Suppose we need the lattice parameter b of SiGe (Pm) to be 3.974 Å, within 0.050 Å. We find the share of Ge replaced by C that achieves this by calculating with PET-OMat-S in UPET 0.3.1 at one setting after another. Runs were not possible at arbitrary settings. We could use 0, 33.3, 66.7, 83.3 and 100 % and no others.

To start, we try 66.7 %, which gives 3.324 Å. That is lower than we want. One run alone does not show which way the setting should change, so a second run follows at 33.3 %, giving 3.641 Å. We moved in the right direction but stopped short of the target. Going on to 0 % gives 3.961 Å. This result meets the target within the tolerance, so we stopped the search at this point.